At what pressure does the volume per atom of H4C9N2O (C2/m) come to 8.73 Å³, within 0.04 Å³? Calculations with r2SCAN+D3(BJ) in the unnamed code answer this. Results are available solely for 0, 0.5, 1, 1.5 and 2 GPa.

The first run, at 0 GPa, gives 9.57 Å³.
The result is too high, and because pressure lowers the volume per atom, the correction points toward 1 GPa. The run there gives 9.08 Å³.
A linear estimate places the target at about 1.71 GPa. The run at the nearest setting, 1.5 GPa, yields 8.90 Å³.
A straight line through the last two runs reaches the target at about 1.97 GPa, and the nearest available setting, 2 GPa, gives 8.75 Å³.
The result matches the target of 8.73 Å³ within the tolerance, so the search ends after four runs.

A complete list of the runs, in the order made, follows.

```
pressure (GPa),volume per atom (Å³)
0,9.57
1,9.08
1.5,8.90
2,8.75
```